The question here is at which strain along [001] under uniaxial stress the band gap of CdTe (zinc blende) reaches 0.620 eV, within 0.004 eV. We answer it with calculations using WC in FLEUR. The atomic positions and cell shapes were taken from a prior relaxation with PBEsol. Results can be looked up for the settings 0, +1.2, +2.4 and +3.6 %, but not for any intermediate setting.

A first calculation at 0 % yields 0.643 eV. The first run was made at an extreme setting, and the result was above the target. Only one side of the range is left to try. With +1.2 % the value is 0.617 eV. With this result the target of 0.620 eV is met, and the search ends. Interpolation between the runs places an exact 0.620 eV at about +1.06 %.